## Si2Ge3SnN8 (Pm): setting the volume per atom by strain along [010] under uniaxial stress

The task is to find the strain along [010] under uniaxial stress at which the volume per atom of Si2Ge3SnN8 (Pm) reaches 12.416 Å³, within 0.010 Å³. We answer this with PBEsol calculations in VASP. You can pick from -1.6, -0.8, 0, +0.8 and +1.6 %, and no other settings are possible for the runs.

Our starting point is 0 %, with a result of 12.301 Å³. It helps to remember that stretching a crystal usually gives it more volume. Our value is too low, so +0.8 % is the next setting on the right side, and it gives 12.360 Å³. Drawing a straight line through the last two results, the target lies near +1.56 %. The nearest available setting, +1.6 %, gives 12.417 Å³. This is within the tolerance of the target, so the search stops here.

Below is the full list of runs, kept in the order in which they were made.

```
strain (%),volume per atom (Å³)
0,12.301
0.8,12.360
1.6,12.417
```